# Searching crystals that contain silicon for a wanted effective electron mass

Our task is to find, among 15 crystals that contain silicon, a crystal whose effective electron mass is 0.390 mₑ, within 0.020 mₑ. We use PBEsol in SIESTA and calculate one candidate after another. Each candidate's band gap is known from earlier calculations, as shown in this table:

```
candidate	structure	band gap (eV)
Ga2In2SiO8	C2/m	1.54
Cs2SiP2	Ibam	1.16
Hf2Si2GeSnN8	Pm	1.45
ZrHfSiO6	P222_1	4.80
KLaSi2O6	Pmn2_1	2.70
SiGeSn2O8	I-4	1.14
ZnSiSbP	I2_12_12_1	0.40
HfSi2SnO8	P-1	2.36
Cs2SiF6	Fm-3m	7.48
Mg2SiSnN4	Aem2	1.56
HfSi2SnO8	I-4	2.88
CdAg2SiSe4	I-4	0.78
Si3CO8	P3m1	5.10
SiC2N4	I-42d	2.42
Ti2SiPb3O9	P4/mmm	1.14
```

We can use a trend seen in earlier results for crystals that contain silicon. Those with a larger band gap mostly have a larger effective electron mass, which tells us where to look.

We begin with Ga2In2SiO8, and the result is 0.251 mₑ. The value is below the target. We move to a larger band gap and pick HfSi2SnO8 (I-4), with 2.88 eV, which gives 0.447 mₑ. Following a straight line through the two latest results, we want a band gap near 2.49 eV. SiC2N4, with 2.42 eV, is the closest one left. It gives 0.504 mₑ. SiC2N4 moved us away from the target, which the rule of thumb did not predict. This shows that the band gap is only part of the story. We continue the search. To bring the value down, we go to a crystal with a smaller band gap: Mg2SiSnN4, at 1.56 eV. This gives 0.242 mₑ. The linear estimate from the last two results is a band gap of about 2.05 eV. Among those left, HfSi2SnO8 (P-1) is nearest at 2.36 eV, and its result is 0.385 mₑ. This is the one we were after, with the target of 0.390 mₑ met, and the search ends after five runs.